Using rSCAN in VASP 6.6.1, I calculate the degree of spin polarisation near the Fermi level of 13 crystals that contain aluminium one at a time until one gives 27 % within 3 %. The crystal structures had been relaxed with PBE before these calculations. The table gives the known mean atomic mass of each candidate.

```
candidate           mean atomic mass (u)
TiAlCoNi (P4mm)                    48.12
MnAlAu2 (Heusler)                 118.97
Ta3Mn3Al2 (R3m)                    95.20
TiAlCoAg (P4mm)                    60.41
AlRuBi2O6 (R3)                     64.20
La2AlNiO6 (R-3)                    45.95
MnAlGa2 (Heusler)                  55.34
La2AlRuO6 (R-3)                    50.19
AlCo2Ag2As (P3m1)                  72.58
Nb3Mn3Al2 (R3m)                    62.19
Sc2AlRuO6 (R3)                     31.40
MnAlPt2 (Heusler)                 118.02
La2AlFeO6 (P4/mmm)                 45.66
```

Among crystals that contain aluminium, those with a higher mean atomic mass have mostly shown a lower degree of spin polarisation near the Fermi level in earlier results. I relied on this when selecting candidates. AlRuBi2O6 comes first, and its degree of spin polarisation near the Fermi level is 100 %. The result is too high. I move to a higher mean atomic mass and try MnAlPt2 (118.02 u), which gives 17 %. Too low, so next comes Ta3Mn3Al2 with a lower mean atomic mass of 95.20 u, giving 28 %. This is the crystal I was looking for.